At which biaxial strain in the (110) plane does the volume per atom of CoSi2 (fluorite) reach 13.08 Å³, within 0.01 Å³? CHGNet 0.3.0 calculations in the chgnet package answer this. The entries for this crystal cover 0, +1, +2 and +3 % and no other settings.

At +2 %, the starting point, the result is 12.98 Å³. The last result is too low. As stretching a crystal usually gives it more volume, the next candidate is +3 %, whose run gives 13.08 Å³. The result meets the target of 13.08 Å³ within the tolerance. The search is complete.